The aim was to find, among 10 crystals of four elements, a crystal whose minimum direct gap is 1.815 eV to within 0.050 eV. Each candidate was calculated separately using PBE+D3(BJ) in VASP. Earlier calculations provide the formation energy for every candidate, as shown in the following table.

| candidate | structure | formation energy (eV/atom) |
|---|---|---|
| Li2CuBr2Cl | P3m1 | -1.27 |
| Al2BiPO8 | P222 | -1.77 |
| LiAuIBr | P3m1 | -0.76 |
| Al2Tl2Se3S | P3m1 | -0.40 |
| In3SbSe4S2 | Cm | -0.48 |
| Ga6TeSe2S3 | Cm | -0.57 |
| ZrHfSeS5 | Pm | -1.33 |
| Ga3In5Se5S3 | Pm | -0.53 |
| CaZnSn2O4 | I4mm | -1.62 |
| ZrHf2SeS5 | P3m1 | -1.62 |

Among crystals of four elements, a higher formation energy has generally gone together with a smaller minimum direct gap in earlier results. The selection here is guided accordingly.

Starting with ZrHfSeS5, the result is 0.955 eV. Too low, so Al2BiPO8 was next, as its formation energy of -1.77 eV/atom is lower. The result was 1.769 eV. That matches the target of 1.815 eV, so this crystal is the one looked for.